Among 12 crystals that contain nickel, which one has a bulk modulus of 183.72 GPa, within 4.00 GPa? I find out with PET-OMat-S calculations in UPET, one crystal at a time.

From earlier calculations I already know the volume per atom of every candidate:

| candidate | volume per atom (Å³) |
|---|---|
| LaNi3Pb2 (P6/mmm) | 20.023 |
| Al5Ni2 (R-3m) | 14.176 |
| NbNiWSi6 (I4mm) | 13.668 |
| NiCuPt (P3m1) | 13.000 |
| Ni3CuAu2Sn6 (P-3m1) | 19.490 |
| Fe3CoNi (Fmm2) | 11.393 |
| Co3Ni2Pt (I4_1/amd) | 11.713 |
| Fe3Ni5 (P2/m) | 10.451 |
| Al4NiCu2Pt (Pmm2) | 13.373 |
| CoNiMoSi6 (Imm2) | 14.020 |
| Hf2NiRu (Immm) | 16.601 |
| Ni3Ge (Cu3Au type) | 11.359 |

I choose the candidates using a trend from earlier results: among crystals that contain nickel, the bulk modulus is mostly lower where the volume per atom is larger.

I begin the search with Al5Ni2 and obtain 109.63 GPa.

Since the value is too low, I move to Fe3Ni5, whose volume per atom is smaller at 10.451 Å³. The result is 250.39 GPa.

A straight line through the last two results puts the target at a volume per atom of about 12.215 Å³. Of the candidates left, Co3Ni2Pt comes nearest (11.713 Å³), and it gives 168.44 GPa.

By a straight line through the two latest results, the target should lie at a volume per atom near 11.478 Å³. The remaining crystal closest to this is Fe3CoNi (11.393 Å³). Its result is 170.23 GPa.

This is too low, so I take a crystal with a smaller volume per atom next: Ni3Ge, whose volume per atom is 11.359 Å³. It gives 189.78 GPa.

After five runs, I have not found the crystal I am looking for. The results so far and the rule that guided the search put its volume per atom between 11.359 Å³ and 11.393 Å³, but none of the candidates I have not yet tried falls in that range. The closest result was for Ni3Ge, at 189.78 GPa.